This section describes a search: at which strain along [100] under uniaxial stress does the band gap of Al7Ga2As6P3 (Cm) come to 0.743 eV, within 0.030 eV? The calculations were done with PBEsol, using VASP. Only the settings -4.5, -3, -1.5 and 0 % can be computed, and the search is restricted to these values.

A first run at 0 % yields 1.286 eV. Because the first run already sat at the end of the range and came out too high, every remaining setting lies on one side of it. We therefore continued with −3 % and obtained 0.938 eV.

Drawing a straight line through the last two results, we expect the target at about −4.7 %. The nearest setting we can use is −4.5 %, and it gives 0.746 eV. The result lies within the tolerance, which completes the search after three runs.

Below, the same runs are set out in a single table, in the order in which they were carried out.

<table>
<tr><th>strain (%)</th><th>band gap (eV)</th></tr>
<tr><td>0</td><td>1.286</td></tr>
<tr><td>−3</td><td>0.938</td></tr>
<tr><td>−4.5</td><td>0.746</td></tr>
</table>